Question: which of the 13 crystals that contain lead has a minimum direct gap of 2.1 eV, within 0.2 eV? The minimum direct gap is calculated with HSE06@PBE in GPAW, one candidate at a time. The crystal structures were relaxed beforehand with LDA. Known in advance, the mean atomic mass of every candidate:

| candidate | structure | mean atomic mass (u) |
|---|---|---|
| Si4GePbN8 | R3m | 36 |
| Cs2Pb2Br3Cl3 | Cm | 103 |
| Pb4ICl7 | Pm | 100 |
| ZrSnPb2O6 | P4/mmm | 72 |
| CdPbS2 | P3m1 | 96 |
| HfPbO3 | cubic perovskite | 87 |
| NaZrNbPbO6 | F-43m | 51 |
| Pb2SeS | R3m | 131 |
| Pb2TeSe | R-3m | 155 |
| CdPbTe2 | P3m1 | 144 |
| CaZr2PbO6 | Pmm2 | 53 |
| Ba4Zr3PbO12 | Im-3m | 61 |
| SiPbO4 | Pmn2_1 | 50 |

In earlier results for crystals that contain lead, the minimum direct gap is mostly smaller where the mean atomic mass is higher. This is used to select among the candidates. First, Pb2SeS. Result: 0.5 eV. Since the last result is too low, the next candidate has a lower mean atomic mass: CdPbS2, at 96 u, giving 2.5 eV. Estimate (straight line, last two results): mean atomic mass of 103 u. Remaining candidate closest to it: Cs2Pb2Br3Cl3, 103 u. Result: 2.1 eV. The target is 2.1 eV, and this crystal meets it. Total: three runs.